This entry determines the share of Rh replaced by Co at which the density of Rh (fcc) reaches 10.7 g/cm³, within 0.2 g/cm³, using PBE calculations in VASP. Calculations are available only at the following settings: 0, 25, 50, 75 and 100 %.

A first calculation at 25 % returns 11.3 g/cm³. Too high, and with only one point the trend is unknown. A run at 0 % gives 12.2 g/cm³. The last two runs, joined by a straight line, point to roughly 42 %. 50 % is the closest setting available and yields 10.6 g/cm³. Here the result is close enough to 10.7 g/cm³ to fall within the tolerance, which ends the search.